Matching a target net spin moment per atom within films with (010) faces

One candidate at a time, PBEsol runs in VASP look for a crystal among 10 films with (010) faces with a net spin moment per atom of 0.462 μB, within 0.070 μB.

Earlier calculations give the density of states near the Fermi level of each candidate:

| candidate | crystal structure | film | DOS within 0.2 eV of the Fermi level (states/eV per atom) |
|---|---|---|---|
| Mn2Fe3(010) | Fmmm | 7.8 Å | 1.40 |
| Fe3Ni(010) | Cmmm | 3.9 Å | 1.22 |
| NbMnP(010) | Pnma | 3.6 Å | 0.86 |
| Al3CoNiPt(010) | Amm2 | 8.2 Å | 0.45 |
| Co2Pd4Si3(010) | Amm2 | 20.6 Å | 0.63 |
| FeB4(010) | Pnnm | 7.9 Å | 0.32 |
| TaVO4(010) | Cmmm | 13.3 Å | 0.53 |
| TiTaAl3Co(010) | Amm2 | 7.5 Å | 0.77 |
| FeMo(010) | Cmme | 6.3 Å | 0.97 |
| NaMnH4(010) | Cmmm | 10.2 Å | 0.23 |

Earlier results for films with (010) faces show that a higher density of states near the Fermi level mostly goes with a larger net spin moment per atom, which guides the choice. First up is Co2Pd4Si3(010), at 0.103 μB. Since the result falls short of the target, the next candidate is chosen with a higher density of states near the Fermi level. This is TiTaAl3Co(010), with a density of states near the Fermi level of 0.77 states/eV per atom, and its calculation yields 0.000 μB. The result for TiTaAl3Co(010) moved away from the target, against the rule of thumb, so density of states near the Fermi level is not all that counts. The search goes on. To go up, the next choice is FeMo(010), whose density of states near the Fermi level of 0.97 states/eV per atom is higher. It gives 1.032 μB. From the last two results, a straight line points to a density of states near the Fermi level near 0.86 states/eV per atom. NbMnP(010) is nearest among those left, with 0.86 states/eV per atom, and gives 0.477 μB. This crystal is the one the search was looking for.